The target is a formation energy of −0.953 eV/atom, within 0.050 eV/atom, among 10 crystals that contain silicon. Each candidate is calculated in turn with PBE, using SIESTA. Each candidate's volume per atom, taken from earlier calculations, is shown in the following table.

| candidate | volume per atom (Å³) |
|---|---|
| Si3N4 (Fd-3m) | 8.51 |
| Mg2SiGeN4 (Pc) | 11.63 |
| Si8GeSn2Pb (Cm) | 24.94 |
| Pt2SiSn (Pmc2_1) | 18.33 |
| Si5Sn2C (P-42m) | 20.89 |
| Ti3WSi4 (Pmmm) | 14.74 |
| Si2Sn (antifluorite) | 23.77 |
| Mg3SiGe2N6 (P31m) | 12.14 |
| Cu4SiCS6 (C2) | 18.35 |
| NbWMoSi6 (I4mm) | 14.04 |

Earlier results for crystals that contain silicon show that those with a larger volume per atom mostly have a higher formation energy. This guides the choice among the candidates.

1. For Si3N4, the first candidate, the calculation gives −1.087 eV/atom.
2. The value is below the target. A candidate with a larger volume per atom, Mg2SiGeN4 at 11.63 Å³, gives −0.962 eV/atom.

Here the crystal that was looked for is found, and no further candidates are needed.